Which of 13 crystals of four elements has an effective hole mass of 0.849 mₑ, within 0.050 mₑ? We calculate the effective hole mass for one candidate at a time. Each run uses r2SCAN+rVV10 in the unnamed plane-wave code.

For each candidate, the band gap is already known from previous calculations. The table collects them.

| candidate | structure | band gap (eV) |
|---|---|---|
| YBiSeO2 | Cmcm | 1.9 |
| TiSnPb2O6 | P4mm | 2.8 |
| Zr2TiPb3O9 | Amm2 | 3.0 |
| Si3Ge2SnC6 | P-62m | 1.4 |
| TaPb2BiO6 | Amm2 | 1.8 |
| MgZnGe2O6 | R3 | 3.8 |
| Bi4Sb2Te8S | C2/m | 0.4 |
| Sc3AlInN5 | R3m | 1.3 |
| Zn5CdTe3Se3 | P3m1 | 0.5 |
| Sr3CaNb2O9 | P-3m1 | 3.4 |
| ZnSnPbSe4 | I-4 | 0.8 |
| MgZn5Te3Se3 | P3m1 | 1.2 |
| SrSn2PbO6 | I-42m | 2.3 |

We know something about crystals of four elements from earlier results. Their band gap and effective hole mass mostly rise together. So a candidate with a larger band gap likely has a larger effective hole mass.

MgZn5Te3Se3 is calculated first. Its effective hole mass is 0.325 mₑ. This is too low. So we pick a crystal with a larger band gap: SrSn2PbO6, with 2.3 eV. It gives 1.363 mₑ. By a straight line through the last two results, we need a band gap of about 1.8 eV. TaPb2BiO6 has 1.8 eV, the nearest value left. Its result is 0.619 mₑ. The last two results give a linear estimate. The target should lie at a band gap of about 2.0 eV. Among those left, YBiSeO2 is closest at 1.9 eV. It yields 0.628 mₑ. The search ends here without a match. Based on the results so far and the rule that guided the search, the wanted crystal should have a band gap between 1.9 eV and 2.3 eV. None of the untried candidates has a band gap in that range. The closest result was that of YBiSeO2, with 0.628 mₑ. The search took four runs in total.